Here the band gap of Li5CuSO2 (P4/mmm) should come out at 2.302 eV, within 0.008 eV. The unknown is the biaxial strain in the (001) plane. We search for it with AM05 runs in ABINIT. The geometries come from an earlier relaxation with PBE. Bear in mind that the runs are limited to -1.2, 0, +1.2 and +2.4 %.

We start at +2.4 %. The result is 2.254 eV. Starting at an extreme setting gave a value that was too low. Only one direction is now open. The next run uses +1.2 % and returns 2.301 eV. The target is met, so the search finishes.